The question is at which pressure the density of NiSi (Pnma) reaches 6.441 g/cm³, within 0.020 g/cm³. It is answered by calculations with r2SCAN in VASP. At settings other than 0, 3, 6 and 12 GPa, no runs could be done.

Starting at 3 GPa, one obtains 6.157 g/cm³.

It is known that pressure raises the density. With the current value too low, the search therefore moves to 12 GPa, where the result is 6.427 g/cm³.

This lies within the tolerance, and the search ends after two runs.